Tuning the birefringence of AlN (P6_3/mmc) by strain along [0001] under uniaxial stress

The task in this entry is to find the strain along [0001] under uniaxial stress at which the birefringence of AlN (P6_3/mmc) comes to 0.1133, with a tolerance of 0.0030. I use PBE in VASP. For this question I am restricted to runs at -2.4, 0, +1.2 and +2.4 %.

Beginning with +2.4 %, I get 0.1482. I began at an extreme setting, and the value came out too high. That leaves the settings on a single side, and of these I take +1.2 % next. The result is 0.1305. A linear estimate from the last two runs puts the target near 0.0 %. I run at 0 %, the closest available setting, and get 0.1125. This is within the tolerance, so I stop here.